To find which of 11 crystals of space group P-4m2 reaches a transverse speed of sound of 5.150 km/s, to within 0.030 km/s, the candidates go through PET-OMat-S calculations in UPET one at a time. The mean atomic masses of all candidates are known from the start:

```
candidate	mean atomic mass (u)
Hf2TiVMo8	102
AlBSb2	70
MgMnS2	36
CrFeN2	34
MnCoNi3Pt3	109
Si7C	26
Ti2FeNiSn2	75
Y4MnFe3Si4	58
Fe3Co2Pt3	109
BiVO4	54
AlInAs2	73
```

The search is guided by earlier results for crystals of space group P-4m2, in which a higher mean atomic mass usually came with a lower transverse speed of sound. Calculated first, AlBSb2 yields a transverse speed of sound of 2.783 km/s. That is too low, so the next candidate should have a lower mean atomic mass: CrFeN2, at 34 u. It gives 2.791 km/s. Since the result is too low, the search turns to Si7C, whose mean atomic mass is lower at 26 u. Its result is 5.141 km/s. This crystal meets the target, and the search stops here.